### Pressure required for a target minimum direct gap in TiWO5 (I4mm)

For TiWO5 (I4mm), the pressure that gives a minimum direct gap of 0.70 eV within 0.01 eV is determined with PBEsol, using SIESTA. The available settings are limited to 0, 5, 10 and 20 GPa.

At 0 GPa, a value of 0.62 eV is obtained in the first run.
5 GPa was chosen next and gave 0.70 eV. It was selected because the first run, made at an extreme setting, gave a value that was too low, which leaves only the settings on one side.
With this, 0.70 eV is reached within the tolerance, and no further setting is tried.